Task: find the thickness of a film with (001) faces at which the minimum direct gap of NaH (rock salt) reaches 4.56 eV, within 0.03 eV. Calculations use r2SCAN in VASP 6.6.1. We can run at 7.2, 12, 16.8 and 21.5 Å and at no other setting.

We begin at 7.2 Å and get 4.85 eV. Run one was made at an extreme setting and came out too high. That leaves settings on one side only. 12 Å is next, with a result of 4.56 eV. This is within the tolerance. The search ends after two runs.